Calculations with PBEsol in VASP serve to find the thickness of a film with (11-20) faces that brings the mean nearest-neighbour distance of ZrMoN2 (P-6m2) to 2.04 Å, to within 0.01 Å. Calculations are available only at 4.5, 6, 7.5 and 8.9 Å, so the answer must be chosen from these settings.

The first run, at 6 Å, gives 2.06 Å. The result lies above the target, but one run cannot tell which way the setting should move. A run at 4.5 Å gives 2.04 Å. This agrees with the target of 2.04 Å within the tolerance, so the search ends after two runs.